The biaxial strain in the (0001) plane is to be found at which AlMo3C2 (P6_3/mmc) has a strain normal to the plane of 2.2 %, within 0.2 %. Calculations are done with r2SCAN in VASP 6.6.1. Runs can be performed at the following settings only: -2.4, -1.2, +1.2 and +2.4 %.

First, +1.2 % is tried, giving -1.0 %. The value so far is too low. Since a crystal that is stretched in a plane usually gets thinner across it, -2.4 % was run next. It gave 2.2 %. This is close enough to the target. The search was completed in two runs.